## Among crystals that contain arsenic, a crystal with the wanted minimum direct gap

The task is to find, among 15 crystals that contain arsenic, a crystal with a minimum direct gap of 1.761 eV within 0.070 eV. We calculate one candidate after another with SCAN, using VASP. The calculations use crystal structures that we relax beforehand with r2SCAN.

Each candidate comes with a known mean atomic mass, listed in the table below.

| candidate | mean atomic mass (u) |
|---|---|
| K4BeAsP (R3m) | 38.8 |
| AlGa2AsP2 (C222_1) | 50.5 |
| TaNb2AsO10 (Pm) | 43.0 |
| Y4As2Te3 (P-43m) | 98.7 |
| GaInAsP (Pm) | 72.6 |
| Al2BAsP2 (Imm2) | 33.6 |
| Zn2As2O7 (C2/m) | 35.7 |
| Al5As3P2 (I-4m2) | 42.2 |
| K4ZnAsP (R3m) | 46.8 |
| AlIn7As8 (P-42m) | 89.4 |
| LuAsO3 (R-3c) | 59.6 |
| Al6AsN5 (Cm) | 25.6 |
| NaBeAs (P6_3/mmc) | 35.6 |
| Sr3As4 (Fdd2) | 80.4 |
| AlInAsP (Cm) | 61.9 |

Earlier results for crystals that contain arsenic show that those with a higher mean atomic mass mostly have a smaller minimum direct gap. I use this to guide the choice.

Our first calculation treats Y4As2Te3 and gives a minimum direct gap of 0.261 eV.

This is below the target, so we pick a crystal with a lower mean atomic mass next: AlGa2AsP2, with a mean atomic mass of 50.5 u. It gives 1.742 eV.

The result falls within the tolerance, so this is the crystal the search is after.